The question is which of 10 crystals of space group R3 reaches a minimum optical phonon frequency of 241.4 cm⁻¹ within 4.0 cm⁻¹. Each candidate gets its own rigid-ion Morse calculation in LAMMPS.

The mean atomic mass is already known for every candidate and is listed below.

```
candidate	mean atomic mass (u)
CrFe3O6	32
MgZnSn2O6	42
ScAl3O6	22
MgZnGe2O6	33
ZrTiMn2O6	34
MgZnSi2O6	24
CrCuSn2O6	45
CaSc2ZrO6	32
MnZnSn2O6	45
MgZn5O6	37
```

For crystals of space group R3, earlier results suggest that the minimum optical phonon frequency is mostly lower when the mean atomic mass is higher. I pick the next candidate with this in mind.

Starting with ZrTiMn2O6, I obtain a minimum optical phonon frequency of 162.9 cm⁻¹. Too low, so I move to a lower mean atomic mass and pick ScAl3O6 (22 u). The result is 238.7 cm⁻¹. I stopped here, since this crystal fits the target of 241.4 cm⁻¹.